We want to know at which pressure the lattice parameter a of GaInO3 (C2/m) comes to 11.1331 Å, allowing 0.0200 Å either way. r2SCAN calculations in the unnamed code will tell us. The settings you can choose from are 0, 4, 8 and 16 GPa, and nothing in between can be run.

The calculation at 0 GPa comes out at 11.2232 Å. At this point the result is too high, and pressure usually shortens the lattice parameters. The search therefore continues with 4 GPa, which yields 11.1274 Å.

This lies within the tolerance of the target, so no further runs are needed. By interpolation, the setting for exactly 11.1331 Å is about 3.76 GPa.